The aim is to find, among 9 crystals with the fluorite structure, a crystal with a lattice parameter a of 4.8742 Å, allowing 0.0400 Å. Calculations with r2SCAN+rVV10 in VASP are done for one candidate after another.

For every candidate, the mean atomic mass is known in advance and is given in the following table.

```
candidate  mean atomic mass (u)
VO2                        27.6
MgF2                       20.8
SrF2                       41.9
HfO2                       70.2
HgF2                       79.5
SnCl2                      63.2
NiW2                      142.1
PbF2                       81.7
CdF2                       50.1
```

For crystals with the fluorite structure, earlier results indicate that the lattice parameter a is mostly larger where the mean atomic mass is higher. This relation helps in choosing which candidate to try.

The first candidate is CdF2, and its lattice parameter a comes out as 5.3825 Å.

This is too high, so a crystal with a lower mean atomic mass is chosen next: MgF2, with a mean atomic mass of 20.8 u. It gives 4.8896 Å.

That crystal meets the target within the tolerance, so the search concludes here, having taken two runs.